### Identifying which of the sheets that contain bromine meets a set maximum atomic spin moment

Calculations with PBE+D3(BJ) in GPAW were run on one candidate at a time to find which of 8 sheets that contain bromine had a maximum atomic spin moment of 0.63 μB, within 0.05 μB.

For each candidate, density of states near the Fermi level was available from earlier calculations and is shown here.

| candidate | form | DOS within 0.2 eV of the Fermi level (states/eV per atom) |
|---|---|---|
| Ni2PBr2Cl | 2 layers | 0.4 |
| VBrO | 2 layers | 0.8 |
| VAsBr | 3 layers | 0.8 |
| VBrClO | single layer | 0.4 |
| VPBr | 4 layers | 0.9 |
| Fe2PBr | 3 layers | 0.6 |
| NbVAs2Br2 | single layer | 0.7 |
| TiBr3 | single layer | 0.8 |

Among sheets that contain bromine, a higher density of states near the Fermi level had mostly gone with a smaller maximum atomic spin moment in earlier results, and the choice was guided by this.

The search began with Ni2PBr2Cl, whose maximum atomic spin moment came out as 0.81 μB.

The result was above the target, so the next candidate had a higher density of states near the Fermi level. This was Fe2PBr (0.6 states/eV per atom), which gave 2.29 μB.

Against the rule of thumb, the value for Fe2PBr lay further from the target, so density of states near the Fermi level was not all that counted. More candidates followed. Being too high, the value called for a crystal with a higher density of states near the Fermi level. VPBr, at 0.9 states/eV per atom, was chosen and gave 0.37 μB.

Since the last result fell short of the target, VAsBr was tried next, as its density of states near the Fermi level of 0.8 states/eV per atom was lower. It gave 0.65 μB.

Its result lay close enough to the target of 0.63 μB, so this was the crystal that was looked for.